### The effective electron mass of crystals of two elements and the selection of a candidate

This section seeks, among 12 crystals of two elements, one whose effective electron mass is 0.656 mₑ within 0.020 mₑ. Each candidate is calculated in turn with PBEsol in VASP 6.6.1.

For each candidate, the minimum direct gap is already known from earlier calculations and is given in the following table.

| candidate | structure | minimum direct gap (eV) |
|---|---|---|
| SnO2 | Fddd | 2.0 |
| BAs | zinc blende | 3.2 |
| Si11Ge3 | Imm2 | 0.4 |
| SiC5 | P3m1 | 3.0 |
| RbH | rock salt | 2.7 |
| SiO2 | P3_121 | 6.0 |
| GeO2 | Pbca | 2.0 |
| In3Os | P4_2/mnm | 0.7 |
| AgBr | rock salt | 2.6 |
| La2O3 | Ia-3 | 3.6 |
| Li2S | Pnma | 4.0 |
| LiCl | wurtzite | 5.8 |

The choice of the next candidate draws on earlier results for crystals of two elements: there, a larger minimum direct gap mostly accompanies a larger effective electron mass.

First, SnO2 is calculated, giving an effective electron mass of 0.368 mₑ.

Next comes La2O3, chosen for its larger minimum direct gap of 3.6 eV because the last result was too low, and it yields 0.644 mₑ.

The tolerance is satisfied, which identifies this crystal as the one the search was looking for.